# Searching crystals that contain tin for a chosen elastic constant C44

The question is which of 16 crystals that contain tin has an elastic constant C44 of 102.00 GPa, within 3.00 GPa. We calculate the elastic constant C44 with PET-OMat-S in UPET 0.3.1, one candidate at a time.

From earlier calculations, we already know the mean nearest-neighbour distance of each candidate:

\begin{tabular}{lrr}
\hline
candidate & structure & mean nearest-neighbour distance (Å) \\
\hline
CdSn3S4 & Pm-3m & 2.886 \\
VSnBC & P3m1 & 2.021 \\
CuAuSn2 & P3m1 & 2.690 \\
CdCo2SnO6 & R3 & 1.970 \\
InPdSn & P3m1 & 2.770 \\
AgAuSn2 & P-3m1 & 2.834 \\
SnPb2Se3 & P-3m1 & 3.069 \\
Hf4PtSnC4 & P3m1 & 2.206 \\
DyCo2GeSn & I4mm & 2.517 \\
SnSb & rock salt & 3.090 \\
Li2WSnO6 & R3 & 1.967 \\
GeSnPb2 & P3m1 & 2.807 \\
SnO2 & rutile & 2.091 \\
CuAgPdSn & F-43m & 2.791 \\
MgZnSn & half-Heusler & 2.798 \\
Fe12SnPbBi2 & P-6m2 & 2.554 \\
\hline
\end{tabular}

Earlier results for crystals that contain tin show that those with a larger mean nearest-neighbour distance mostly have a lower elastic constant C44. That gives us a way to choose the next candidate. The first candidate is AgAuSn2, which gives 18.86 GPa. Since that's too low, we look for a smaller mean nearest-neighbour distance. For Li2WSnO6 the mean nearest-neighbour distance is 1.967 Å, and the result is 101.64 GPa. This is close enough to the target of 102.00 GPa, so the search can stop with this crystal.